We sought the biaxial strain in the (0001) plane at which the density of CoAg (P3m1) reaches 10.336 g/cm³, within 0.010 g/cm³. The density was calculated with PBEsol in VASP. Only -1.5, -1, -0.5 and 0 % are available as settings for the runs.

At 0 %, the result is 10.143 g/cm³. The current result is too low. Because stretching a crystal usually lowers its density, the search moved to -0.5 %, which gave 10.208 g/cm³. A straight line through the last two runs reaches the target at about -1.48 %. The nearest available setting is -1.5 %, which gives 10.341 g/cm³. The search stops here, since the result matches 10.336 g/cm³ within the tolerance.